**Choosing the biaxial strain in the (0001) plane for a desired density in Sc4InN5 (R-3m)**

The aim of this search is to find the biaxial strain in the (0001) plane at which the density of Sc4InN5 (R-3m) reaches 5.285 g/cm³, within 0.010 g/cm³. The question is answered with PBE calculations in VASP 6.6.1. Only the settings -3, -2, -1 and 0 % are available for the runs.

Starting at −3 %, the calculation returns 5.363 g/cm³. So far the value is too high. Since stretching a crystal usually lowers its density, the next setting should lie on the side that corrects this, and −2 % was chosen. It gave 5.279 g/cm³. This is close enough to the target to end the search, which took two runs in total. If the results are interpolated, the setting for exactly 5.285 g/cm³ comes out at roughly −2.07 %.